For ScN (rock salt), the share of Sc replaced by In is to be found at which the lattice parameter a equals 4.57 Å to within 0.01 Å. The question is answered by calculations with PBE, using the unnamed plane-wave code. No settings other than 0, 25, 50, 75 and 100 % were considered in the calculations.

First, a run at 0 % is performed, giving 4.51 Å. The extreme setting used first gave too low a value. Consequently, only the settings on one side were left to be tried, and the run with 50 % followed, yielding 4.62 Å. The last two runs, joined by a straight line, place the target at about 27 %. At 25 %, the nearest setting available, 4.57 Å is obtained. The deviation from the target is within the tolerance. The search was therefore closed.